The aim here is to find the biaxial strain in the (010) plane at which the volume per atom of WMo3Te8 (Imm2) reaches 26.091 Å³, within 0.060 Å³. Calculations with rev-vdW-DF2 in VASP provide the answer. Because runs can only be performed at 0, +1, +2 and +3 %, the question comes down to choosing among these settings.

The search begins at 0 %, where the result is 25.378 Å³. It is known that stretching a crystal usually gives it more volume. Since the value found so far is too low, the search shifts accordingly to +2 %, where the result is 26.122 Å³. That is within the tolerance, so the search ends there, after two runs.